**A target elastic constant C11 sought within crystals of space group R3m that contain nitrogen**

Which of 14 crystals of space group R3m that contain nitrogen has an elastic constant C11 of 426 GPa, to within 10 GPa? Candidates are calculated one after another with PET-OMAD-S in UPET 0.3.1.

Earlier calculations provide the formation energy for every candidate, as given in the following table.

```
candidate,formation energy (eV/atom)
ScTiCN,-1.39
AlGa4N5,-0.78
InBPN,-0.22
YScN2,-1.62
Zr3HfC3N,-1.25
AlIn4N5,-0.23
Nb3CN,-0.83
AlInB2N4,-0.49
In5As2PN2,0.07
TiMoN,-0.95
In8As4PN3,0.06
Sc2AlIn2N5,-0.98
B2PN,-0.38
ZrSi4GeN8,-0.89
```

For crystals of space group R3m that contain nitrogen, previous results show a tendency for the elastic constant C11 to be lower where the formation energy is higher. This is used to guide the search.

1. The initial calculation, for AlIn4N5, returns 224 GPa.
2. Too low. The search turns to Sc2AlIn2N5, whose formation energy of -0.98 eV/atom is lower, and finds 370 GPa.
3. The straight line defined by the last two results meets the target at a formation energy of approximately -1.27 eV/atom. The next calculation is therefore for Zr3HfC3N, whose formation energy of -1.25 eV/atom is the closest available, and it gives 424 GPa.

This crystal therefore meets the target of 426 GPa within the tolerance and is the one sought.